The question is which of 9 crystals of space group Cmmm has a Debye temperature of 385.82 K, within 10.00 K. We calculate the Debye temperature one candidate at a time, with SevenNet-0 in SevenNet.

We already know the mean atomic mass of all candidates, as follows.

```
candidate    mean atomic mass (u)
TiSiO4                       23.3
NaLiTa2O6                    48.8
CdSn2Pb3Te6                 144.8
Mn2Ni9Pt                     69.4
ZrHfCo4Si4                   61.8
FeCoF4                       31.8
Fe2PdPt                     103.3
KLiTa2O6                     50.4
YbPd3Pt2                    147.1
```

We are guided by earlier results for crystals of space group Cmmm, in which those with a higher mean atomic mass mostly show a lower Debye temperature. We start with KLiTa2O6, which gives 541.03 K. We are above the target, so we move to a higher mean atomic mass and take Mn2Ni9Pt (69.4 u). The result is 363.10 K. The straight line through the two most recent results meets the target at a mean atomic mass near 67.0 u. So ZrHfCo4Si4 is next, at 61.8 u, and it gives 380.26 K. So this is the crystal in question, and no further candidates need to be checked.